### Selecting crystals that contain scandium by their band gap: a worked example

This search goes through 14 crystals that contain scandium to find one with a band gap of 1.863 eV, within 0.200 eV. Candidates are calculated one by one with PBEsol, using Quantum ESPRESSO 7.5. The mean atomic mass is known for all candidates and is given below.

| candidate | structure | mean atomic mass (u) |
|---|---|---|
| SrSc2TiO6 | R32 | 32.14 |
| Ba2ScZrO6 | Fm-3m | 50.68 |
| Sc3SbO6 | R3 | 35.26 |
| LaSc5GaN7 | Cm | 37.96 |
| ScAl5N6 | R3 | 21.99 |
| Sc3InN4 | Pmm2 | 38.21 |
| ScZr2AgO6 | I-42m | 43.13 |
| Sc2PSe | R-3m | 49.96 |
| YSc3B4O12 | R32 | 22.95 |
| ScAlTl2F8 | I4/mmm | 52.72 |
| ScGaSeS2 | P2/m | 51.55 |
| ScTaAlAs | Pm | 81.95 |
| YSc2GaN4 | P2/m | 38.07 |
| YScGa2N4 | P3m1 | 41.17 |

Among crystals that contain scandium, a higher mean atomic mass mostly goes with a smaller band gap, as earlier results show. We use this to choose among the candidates. The first calculation is for SrSc2TiO6 and gives 2.320 eV. This is too high, so the next candidate should have a higher mean atomic mass. We take Sc3SbO6, whose mean atomic mass is 35.26 u. It gives 2.609 eV. Here the rule of thumb fails. The result for Sc3SbO6 moved away from the target, so the mean atomic mass is not the whole story. We keep searching. To lower the result, we choose a higher mean atomic mass. The candidate YScGa2N4 (41.17 u) gives 1.912 eV. The value is within the tolerance. This crystal is therefore the one sought, and the search ends after three runs.